In this example we search for a value of the pressure. At that value, the lattice parameter c of W2MoO9 (P4/mmm) should be 11.4109 Å, give or take 0.0090 Å. We use PBE in VASP for every run. Keep in mind that only a few settings are available. They are 0, 1.5, 3 and 6 GPa.

Our starting point is 0 GPa. There the calculation gives 11.4884 Å.

The current value is too high. Here the physics helps, since pressure usually shortens the lattice parameters. The next setting is therefore 3 GPa. It gives 11.4385 Å.

Draw a straight line through the last two runs. It reaches the target at about 4.7 GPa. The nearest available setting is 6 GPa, which gives 11.3913 Å.

No setting hits the target this time. The neighbours 3 GPa and 6 GPa give results on either side of 11.4109 Å. Neither is within the tolerance. The nearer one is 6 GPa, at 11.3913 Å. If we join the two results with a straight line, it reaches the target at about 4.8 GPa.